# Finding the biaxial strain in the (001) plane that gives Sc2Si2O7 (C2/m) the wanted density

We want the biaxial strain in the (001) plane that brings the density of Sc2Si2O7 (C2/m) to 3.306 g/cm³, allowing 0.007 g/cm³ either way. Calculations with rigid-ion Morse in LAMMPS 22 Jul 2025 settle this. We can only run the calculation at -2, -1, 0, +1 and +2 %.

To begin with, we calculate at 0 % and get 3.342 g/cm³. So far the result is too high. We know that stretching a crystal usually lowers its density, and that points the search toward +2 %. The run with +2 % gave 3.272 g/cm³. A straight line through the last two runs reaches the target at about +1.0 %. The nearest available setting is +1 %, which gives 3.306 g/cm³. With that, the result is within the tolerance and the search is done.